In-plane stress of AlB2N3 (I-4m2) as a function of biaxial strain in the (100) plane

At which biaxial strain in the (100) plane does AlB2N3 (I-4m2) attain an in-plane stress of 7.5 GPa, within a tolerance of 0.8 GPa? Calculations with PBEsol in Quantum ESPRESSO are used to answer this. The set of admissible settings is restricted to -1, -0.5, +0.5 and +1 %.

An initial calculation at +0.5 % yields 3.8 GPa. The present value is too low. As more stretching needs more tensile stress, the appropriate next setting is +1 %. The calculation at this setting gives 7.5 GPa. This result is within the tolerance, and the search ends after two runs.